## Matching a wanted formation energy among crystals that contain tin

Which of 10 crystals that contain tin has a formation energy of −0.531 eV/atom, within 0.050 eV/atom? To answer this, the candidates are calculated one at a time with PBE+D3(BJ) in VASP. For each candidate, the mean nearest-neighbour distance is already known from earlier calculations. The following table gives these values.

| candidate | mean nearest-neighbour distance (Å) |
|---|---|
| SnPbBiP (R3m) | 2.6713 |
| MgSnO2 (I4mm) | 2.0644 |
| SnS2 (P6_3/mmc) | 2.6242 |
| HfSn2S6 (R-3) | 2.5697 |
| Pt3Sn2Se8S2 (P-3m1) | 2.5740 |
| ZnSn5O6 (P4mm) | 2.1852 |
| Sn5SeS9 (P3m1) | 2.5940 |
| TiSnN2Cl2 (Pmm2) | 2.1991 |
| MoSnS4 (P-6m2) | 2.5003 |
| SnTeSe (P-6m2) | 2.9518 |

The choice is guided by earlier results. For crystals that contain tin, those with a larger mean nearest-neighbour distance mostly show a higher formation energy.

First, MgSnO2 is calculated. The result is −1.905 eV/atom. This lies below the target. A crystal with a larger mean nearest-neighbour distance is tried next: SnPbBiP, at 2.6713 Å. The result is 0.174 eV/atom. A straight line through the last two results puts the target at a mean nearest-neighbour distance of about 2.4655 Å. Of the candidates left, MoSnS4 comes nearest, at 2.5003 Å. It gives −0.517 eV/atom. This is the crystal that was looked for. The search ends here.